## A crystal with a set maximum atomic spin moment, sought among crystals that contain europium

Which of 11 crystals that contain europium has a maximum atomic spin moment of 6.04 μB, to within 0.01 μB? To answer this, the maximum atomic spin moment is calculated for one candidate at a time, with PBEsol in VASP.

The following table shows the volume per atom of the candidates, as found in earlier calculations.

```
candidate            volume per atom (Å³)
Eu2CuAgAs2 (P-6m2)                  21.20
SrEuAg2As2 (P-3m1)                  23.25
Ca2Eu2As2O (I4/mmm)                 22.78
EuSe (rock salt)                    26.48
LaEuO3 (P3m1)                       15.02
EuO (rock salt)                     15.27
KEuAg5Pd5 (Cmm2)                    19.19
EuIn2SiGe (I4mm)                    23.26
EuSi3 (Cu3Au type)                  17.21
EuZnCdP2 (P3m1)                     20.52
EuZn3 (Fm-3m)                       18.16
```

Since earlier results for crystals that contain europium show the maximum atomic spin moment mostly to be larger when the volume per atom is larger, the candidates are chosen with this in mind.

Starting with EuZnCdP2, we obtain a maximum atomic spin moment of 6.55 μB. That is too high, so the next candidate is a crystal with a smaller volume per atom: LaEuO3, whose volume per atom is 15.02 Å³. It gives 6.04 μB. Since this agrees with 6.04 μB, the crystal sought has been found, after two runs.